## Searching crystals of space group P-43m for a wanted maximum zone-centre phonon frequency without LO shift

Using SevenNet with SevenNet-0, we calculate the maximum zone-centre phonon frequency without LO shift of 11 crystals of space group P-43m one at a time until one comes within 10.0 cm⁻¹ of 216.2 cm⁻¹. The mean nearest-neighbour distance of every candidate is already known from earlier calculations. The table below collects these values.

```
candidate     mean nearest-neighbour distance (Å)
Co3Ni5Mo4Sn4                                 2.65
Zn4Cu4AsP3                                   2.47
Al4AsP3                                      2.40
Y4ZnAs4O                                     2.33
Na4Zn4AsP3                                   2.68
Cu4SO                                        1.88
Ti4Co3Ni5Sn4                                 2.64
BeCu3Te4                                     2.48
Be4Te3O                                      1.99
Al4Sb3As                                     2.58
Y4ZnP4O                                      2.28
```

Earlier work on crystals of space group P-43m suggests a helpful rule for them: where the mean nearest-neighbour distance is larger, the maximum zone-centre phonon frequency without LO shift is mostly lower. This guides the choice. The search opens with Y4ZnP4O, and its maximum zone-centre phonon frequency without LO shift is 475.1 cm⁻¹. Since the result is above the target, the next candidate should have a larger mean nearest-neighbour distance. We pick Co3Ni5Mo4Sn4 (2.65 Å), which gives 208.6 cm⁻¹. That makes it the crystal the search was after, and it ends after two runs.